Sought: the biaxial strain in the (001) plane that brings the Debye temperature of GeO2 (rutile) to 741.4 K, within 3.0 K. Each run uses PBEsol in Quantum ESPRESSO. The available settings are -1.5, 0, +1.5 and +3 %. No other setting can be run.

The first run, at 0 %, gives 726.7 K. Too low, but the direction is not yet clear from a single run. A second run at -1.5 % gives 739.4 K. That result is within the tolerance, and the search stops after two runs.